**Locating the pressure that yields a desired lattice parameter a for SnSbCl (P3m1)**

The aim is a lattice parameter a of 4.2411 Å (tolerance 0.0060 Å) for SnSbCl (P3m1), to be reached by varying the pressure. Calculations use r2SCAN+D3(BJ) in VASP. No setting other than 0, 2, 4 and 6 GPa can be sampled.

A first calculation at 6 GPa returns 4.1584 Å. 2 GPa is chosen next because the value is too low and pressure usually shortens the lattice parameters. This run gives 4.2398 Å. This value falls inside the tolerance, which concludes the search.